**Screening crystals of four elements for a wanted maximum zone-centre phonon frequency without LO shift**

Which of these 9 crystals of four elements has a maximum zone-centre phonon frequency without LO shift of 130.33 cm⁻¹, to within 10.00 cm⁻¹? We work through them one at a time with PET-MAD-S 1.6 in UPET 0.3.1. The table below lists the volume per atom of each candidate, taken from earlier calculations.

```
candidate   structure  volume per atom (Å³)
Al4GaSbAs4        R3m                 24.05
NbAlPtRu         P4mm                 15.03
MgZnGeSb2       P-6m2                 26.46
CsTi2PC          P4mm                 24.40
Cu2HgSnTe4        I-4                 30.38
NaTlPb2I6      P4/mmm                 49.59
Cu2AgAuSn2       I4mm                 18.30
CsRbPb2F6      P4/mmm                 22.16
Ta2WCN2            Pm                 11.37
```

To pick candidates we lean on earlier results for crystals of four elements: those with a larger volume per atom mostly have a lower maximum zone-centre phonon frequency without LO shift.

We start with Ta2WCN2, which gives 742.04 cm⁻¹. The result is above the target. We move to a larger volume per atom and pick NaTlPb2I6 (49.59 Å³), which gives 128.34 cm⁻¹. This is close enough to the target of 130.33 cm⁻¹, and the search ends with this crystal after two runs.